Goal: find which of 10 crystals that contain germanium has a density of 4.170 g/cm³, within 0.100 g/cm³. Candidates are calculated one at a time with PBEsol in GPAW.

The mean atomic mass is available for all candidates:

| candidate | mean atomic mass (u) |
|---|---|
| Cs2Zn3GeAs4 (C222) | 83.43 |
| SiGeO4 (P6_3mc) | 27.45 |
| Ge3P4 (Fd-3m) | 48.83 |
| Ge2SnTe2Se (P3m1) | 99.69 |
| Al2SiGeO7 (Cm) | 24.24 |
| TiGeSeO2 (Pmm2) | 46.29 |
| YAlGe (Cmcm) | 62.84 |
| TaGe (Cmmm) | 126.79 |
| Si3GeSn3 (Cm) | 73.29 |
| LiTlGe (P6_3mc) | 94.65 |

Earlier results show that for crystals that contain germanium the mean atomic mass and the density mostly rise together: a higher mean atomic mass, a higher density. The choice follows this rule. We start with TaGe. Its density comes out as 11.156 g/cm³. Since the value is too high, we pick Al2SiGeO7, whose mean atomic mass is lower at 24.24 u. The result is 3.796 g/cm³. A straight line through the last two results meets the target at a mean atomic mass of about 29.45 u, so we calculate SiGeO4, the nearest remaining at 27.45 u, and get 2.359 g/cm³. Contrary to the rule of thumb, SiGeO4 moved the result away from the target. Mean atomic mass alone does not decide it, and we go on. Since the value is too low, we pick Ge3P4, whose mean atomic mass is higher at 48.83 u. The result is 4.228 g/cm³. This crystal is therefore the one looked for. Search complete after four runs.